Which of 15 crystals of three elements has a band gap of 3.08 eV, within 0.20 eV? The band gap is calculated for one candidate at a time, with mBJ in VASP. Each crystal structure was first relaxed with r2SCAN, then used in these calculations.

The mean atomic mass of each candidate is already known:

| candidate | structure | mean atomic mass (u) |
|---|---|---|
| Si7Ge4Sn | Cm | 50.49 |
| AlInAs2 | I-42d | 72.91 |
| GaInS3 | P6_3/mmc | 56.14 |
| Li7SbO6 | R3 | 19.02 |
| SrCu2O2 | I4_1/amd | 49.34 |
| Ba2AgSb | Heusler | 126.07 |
| CaSeO4 | Cmcm | 30.51 |
| ZrGeO4 | Cmmm | 37.98 |
| TlBiSe2 | I4/mcm | 142.83 |
| Zn2SiO4 | I-42d | 31.83 |
| MnCdTe2 | Cm | 105.64 |
| PdPtTe4 | P2_1/c | 135.32 |
| Hf2GeO6 | Immm | 58.40 |
| TiSi3O8 | Immm | 21.68 |
| ScNiBi | half-Heusler | 104.21 |

We can use a trend here. Earlier results for crystals of three elements show that the band gap is mostly smaller where the mean atomic mass is higher. This points to the next candidate. Candidate one is SrCu2O2. Its calculated band gap is 2.15 eV. Too low. We move to a lower mean atomic mass and pick CaSeO4 (30.51 u). The result is 6.41 eV. The value is above the target. Next is ZrGeO4, with a higher mean atomic mass of 37.98 u. It gives 2.88 eV. That is close enough to 3.08 eV. The search ends after three runs.